At which share of Ge replaced by Si does the lattice parameter a of ZnGeN2 (P2_1/c) come to 5.35 Å, within 0.01 Å? This question is answered here with PET-MAD-S 1.6 calculations in UPET. Only the settings 0, 25, 50, 75 and 100 % were available for the runs.

The first run, at 25 %, gives 5.43 Å. Since the value is too high and a single run cannot tell which direction to move in, a second run at 50 % was needed, and it gives 5.39 Å.

A linear estimate from the last two runs puts the target near 75 %, so I chose the nearest available setting, 75 %, where the result is 5.35 Å. Since this result lies within the tolerance, the search was complete after three runs.